Finding the pressure at which CoCu2SiS4 (I-42m) reaches a target maximum atomic spin moment

For CoCu2SiS4 (I-42m), which pressure brings the maximum atomic spin moment to 1.816 μB, within 0.010 μB? We calculate it with LDA, using GPAW. We used structures already relaxed with PBEsol and did not relax them again. Only 0, 2.5, 5 and 10 GPa are possible settings for a run here.

Run one, at 0 GPa: 1.846 μB.

The first run used an end of the available range and gave a value above the target. Only settings on one side remain, so 2.5 GPa is run next. It gives 1.793 μB.

The target 1.816 μB falls between the results for 0 GPa and 2.5 GPa, which sit next to each other in the list of settings. Both miss the tolerance. The best we can do is 2.5 GPa, with 1.793 μB. Interpolating linearly, the target would be hit at about 1.4 GPa.